The task is to find the thickness of a film with (11-20) faces that brings the band gap of ZnS (P6_3mc) to 4.590 eV, within 0.003 eV. Each run is a calculation with PBE0 in the unnamed code. A prior relaxation with PBEsol provided the crystal structures. Calculations are available only at the following settings: 3.8, 5.7, 7.6 and 9.5 Å.

The search starts at 9.5 Å, which gives 4.518 eV.

The value from the first run is too low. That run used the outermost setting, so nothing lies further in that direction. We therefore turn to 7.6 Å, and obtain 4.589 eV.

This is within the tolerance. No further run is needed.